Using VASP and r2SCAN, the cohesive energy of 9 crystals that contain calcium is calculated one candidate at a time until a value of 4.1 eV/atom within 0.1 eV/atom is found. Earlier calculations give the mean nearest-neighbour distance of every candidate, as listed in the following table.

| candidate | structure | mean nearest-neighbour distance (Å) |
|---|---|---|
| CaF2 | Pnnm | 2.252 |
| CaTe | NiAs type | 3.207 |
| CaC2 | C2/m | 1.691 |
| CaSe | P6_3/mmc | 2.894 |
| Ca2SiO4 | I4/mmm | 1.945 |
| CaF2 | fluorite | 2.360 |
| Ca2MgO3 | P-3m1 | 2.287 |
| CaC2 | P4_2/mnm | 1.664 |
| CaF2 | rutile | 2.250 |

A trend is known from earlier results for crystals that contain calcium: a larger mean nearest-neighbour distance mostly goes with a lower cohesive energy. It is applied here to guide the choice.

The first candidate is CaSe, with a calculated cohesive energy of 4.5 eV/atom.

A larger mean nearest-neighbour distance is sought because the last value is too high. The candidate CaTe (3.207 Å) is taken and gives 4.1 eV/atom.

This crystal is therefore the one sought, and the search ends after two runs.